For NaLiI6O16 (P-4), the pressure yielding a minimum direct gap of 2.624 eV to within 0.020 eV is sought. PBE calculations with CP2K are used for this purpose. No settings other than 0, 2.5, 5 and 10 GPa were available for the calculations.

At 0 GPa, a value of 2.937 eV is obtained. The value from the first run at an extreme setting was found to be too high, which left settings on one side only. 5 GPa was taken next and gave 2.691 eV. Proceeding further in the same direction, a calculation at 10 GPa is performed and gives 2.624 eV. The tolerance is therefore satisfied, and the search was completed after three runs.